To find which of 8 films that contain magnesium comes within 0.020 J/m² of a surface energy of 1.669 J/m², I ran MACE-MPA-0 in MACE 0.3.16 for one candidate at a time. Previous calculations provide the mean nearest-neighbour distance for all candidates, as follows:

\begin{tabular}{lrrr}
\hline
candidate & crystal structure & film & mean nearest-neighbour distance (Å) \\
\hline
Mg2Zn(001) & C2/c & 10.0 Å & 2.93 \\
MgCu2O3(100) & Pmmn & 4.0 Å & 1.90 \\
Mg2CdO3(010) & Immm & 9.0 Å & 2.16 \\
Mg4ZnO5(010) & Immm & 8.4 Å & 2.12 \\
MgPb(001) & Pmma & 10.7 Å & 3.22 \\
MgZn3Se2S2(11-20) & P3m1 & 7.8 Å & 2.37 \\
MgZnO2(11-20) & R-3m & 9.0 Å & 2.06 \\
MgCd3O4(010) & Amm2 & 13.0 Å & 2.08 \\
\hline
\end{tabular}

The choice of candidates rests on earlier results for films that contain magnesium: those with a larger mean nearest-neighbour distance mostly have a lower surface energy. I started with Mg2CdO3(010). Its surface energy comes out as 0.548 J/m². Too low. I moved to a smaller mean nearest-neighbour distance with MgZnO2(11-20) (2.06 Å), which gives 1.668 J/m². This is the crystal I was looking for, so the search ends here.